Calculations with PBEsol in VASP are used to find the volume per atom at which the pressure of Zn (diamond) equals 17.7 GPa to within 1.0 GPa. Runs can only be made at the following settings: 17.606, 22.572, 23.487 and 24.39 Å³.

At 22.572 Å³, the first calculation yields 0.3 GPa.

Status: the value is too low. It is known that a smaller volume means a higher pressure. Setting 17.606 Å³ lies on the side this indicates, and its result is 17.3 GPa. That meets the target of 17.7 GPa within the set tolerance, so no further runs are needed.